Lattice parameter b of AlGa2InSb4 (Cm) as a function of share of Sb replaced by As

This section searches for the share of Sb replaced by As that gives AlGa2InSb4 (Cm) a lattice parameter b of 4.380 Å, with a tolerance of 0.020 Å. All runs use PBE, as implemented in GPAW. Calculations are available only at 0, 25, 50, 75 and 100 %.

The search begins at 0 %, with a result of 4.463 Å.

The value from the first run, at the end of the range, is too high. The search therefore continues on the one remaining side with 25 %, which yields 4.389 Å. This meets the target of 4.380 Å within the tolerance, and no further runs are needed.